# Finding the number of layers that gives BN (R3m) a desired minimum direct gap

At which number of layers does the minimum direct gap of BN (R3m) come to 4.96 eV, within a tolerance of 0.02 eV? To answer this, a series of r2SCAN calculations was run in VASP 6.6.1. Structural relaxation had been performed earlier with rev-vdW-DF2, and the resulting crystal structures were used as they were. Calculations are available only at 1, 2, 3 and 4 layers, so the answer can be given only in terms of these settings.

The search begins at 1 layer, where the calculation yields 5.40 eV.

With the first run at one end of the range producing a value that was too high, only settings lying on one side were left to examine. Of these, 3 layers came next, and the result was 5.09 eV.

The direction was right but the step was too small, so the search moves on to 4 layers, where the result is 4.97 eV.

The result is thus within the tolerance, which concludes the search after three runs.